Target: a volume per atom of 22.40 Å³ for Al4As3P (P-43m), within 0.02 Å³. Setting varied: strain along [001] under uniaxial stress. Method: r2SCAN in GPAW. The data set covers -2, -1, 0, +1 and +2 % and no other settings.

At 0 %, the first run gives 22.33 Å³.

The current value is too low. The next setting is +1 %, because stretching a crystal usually gives it more volume. The result is 22.41 Å³. The target is met at +1 %, with 22.41 Å³, after two runs.